In this search, the setting that changes is the strain along [001] under uniaxial stress, and the goal is a volume per atom of 10.037 Å³ for CaFe2O4 (Cmcm), within 0.010 Å³. All runs use PBEsol in GPAW. It helps to keep in mind that the calculations cover just -2, -1, 0, +1 and +2 %, and nothing beyond these settings.

Starting at 0 %, the calculation returns 10.176 Å³. It is known that stretching a crystal usually gives it more volume. Because the result obtained so far is too high, the next run uses -1 %, and it yields 10.101 Å³. If the result changed in a straight line, the target would lie at about -1.9 %. The run at -2 %, the nearest available setting, gives 10.030 Å³. That result lies within the tolerance, and the search ends here, after three runs.

The table below lists every run described above, in the order in which it was carried out.

```
strain (%)	volume per atom (Å³)
0	10.176
-1	10.101
-2	10.030
```